This search targets an ionisation energy of 5.08 eV (within 0.02 eV) for GeO (P4/nmm) by varying the number of layers. All runs use rev-vdW-DF2 in VASP. Calculations were feasible at 1, 2, 3 and 5 layers and at no other setting.

At 2 layers, the first calculation yields 5.19 eV. This is too high, and a single run does not show which direction to take, so I run a second calculation at 5 layers. It gives 5.05 eV. The runs at 2 layers and 5 layers enclose the target. A run at 3 layers in between yields 5.09 eV. This is close enough to 5.08 eV to meet the tolerance, and I stopped there.